For Cr2AsP (P-6m2), the question is which pressure gives a density of states near the Fermi level of 0.687 states/eV per atom within 0.004 states/eV per atom. Each run is a PBEsol calculation in Quantum ESPRESSO. Before these calculations, all structures had been relaxed with PBE. The entries for this crystal cover 0, 1.5, 3, 4.5 and 6 GPa and no other settings.

The first run, at 0 GPa, gives 0.674 states/eV per atom. A value below the target at the end of the range leaves only one direction open. The run with 3 GPa comes next and gives 0.708 states/eV per atom. A straight line through the last two runs reaches the target at about 1.1 GPa. The nearest available setting, 1.5 GPa, gives 0.688 states/eV per atom. The result meets the target of 0.687 states/eV per atom within the tolerance. The search is complete.

Below is a list of all runs, in the order in which they were made.

```
pressure (GPa)	DOS within 0.2 eV of the Fermi level (states/eV per atom)
0	0.674
3	0.708
1.5	0.688
```